# Finding the strain along [1-100] under uniaxial stress that gives Si2Ge3Sn (P3m1) a desired volume per atom

The aim here is to find the strain along [1-100] under uniaxial stress at which Si2Ge3Sn (P3m1) has a volume per atom of 24.80 Å³ to within 0.01 Å³. We address this with GFN1-xTB in tblite. Runs are available at 0, +0.8, +1.6 and +2.4 % and at no other settings.

A first run at +2.4 % returns 24.97 Å³.

The value so far is too high. Since stretching a crystal usually gives it more volume, the next run moved to +1.6 %, which gave 24.88 Å³.

Following a straight line through the two most recent runs, we expect the target around +0.89 %. At +0.8 %, the nearest available setting, we obtain 24.80 Å³.

This is close enough to 24.80 Å³ to satisfy the tolerance, and the search stops at this point.